Our question concerns Si (diamond): what share of Si replaced by C brings its lattice parameter a to 3.73 Å, give or take 0.08 Å? To find out, we run Tersoff calculations in LAMMPS 22 Jul 2025. The calculations in this exercise can only be run at the following settings: 0, 62.5, 87.5 and 100 %.

A first run at 0 % gives a value of 5.43 Å.

Since the first run already sat at an end of the range and came out too high, the search can only move the other way. 87.5 % gives 3.77 Å. This lies within the tolerance of the target, so the search ends here.